The task is to find the pressure at which ZnTe (zinc blende) has a volume per atom of 27.2 Å³, to within 0.1 Å³. The calculations use r2SCAN in GPAW. Keep in mind that runs are possible only at 0, 1, 2 and 4 GPa.

At 0 GPa, the starting point, the result is 28.2 Å³.

The value so far is too high. Since pressure lowers the volume per atom, the next run uses 1 GPa, which gives 27.7 Å³.

A straight line through the last two runs reaches the target at about 2.0 GPa. The nearest setting available is 2 GPa, and it gives 27.2 Å³.

With this, we are within the tolerance of the target, and no further runs are needed.

For reference, all of these runs are collected here in the order they were carried out.

<table>
<tr><th>pressure (GPa)</th><th>volume per atom (Å³)</th></tr>
<tr><td>0</td><td>28.2</td></tr>
<tr><td>1</td><td>27.7</td></tr>
<tr><td>2</td><td>27.2</td></tr>
</table>